The task is to find the share of Hf replaced by Zr at which BaSrHf2O6 (Cmcm) has a density of 7.279 g/cm³, to within 0.100 g/cm³. The calculations use PBE in VASP. Only the following settings are available for runs: 0, 25, 50, 75 and 100 %.

Starting at 0 %, we find 7.849 g/cm³. The result at the extreme setting exceeds the target, which leaves settings on a single side. Of these, 50 % is the next to run, and it returns 6.765 g/cm³. From a straight line through the last two points we estimate 26 %. The closest setting available is 25 %, giving 7.306 g/cm³. Since this is within the tolerance, the search is finished after three runs.

Here is the full list of runs from this exercise, kept in the order of calculation.

```json
[
  {"share replaced (%)": 0, "density (g/cm³)": 7.849},
  {"share replaced (%)": 50, "density (g/cm³)": 6.765},
  {"share replaced (%)": 25, "density (g/cm³)": 7.306}
]
```